Tuning W5MoN6 (P-6m2) to a chosen mean nearest-neighbour distance by varying the biaxial strain in the (0001) plane

We want to find the biaxial strain in the (0001) plane that brings the mean nearest-neighbour distance of W5MoN6 (P-6m2) to 2.193 Å, give or take 0.001 Å, using PBE in VASP 6.6.1. Runs can be done at 0, +0.5, +1 and +1.5 %, but not at any setting in between or beyond.

We start at +1.5 % and get 2.199 Å.

The current result is too high. Given that stretching a crystal usually moves its atoms apart, the setting +0.5 % is the sensible next step, and it yields 2.193 Å. This result is close enough, so no further runs are needed.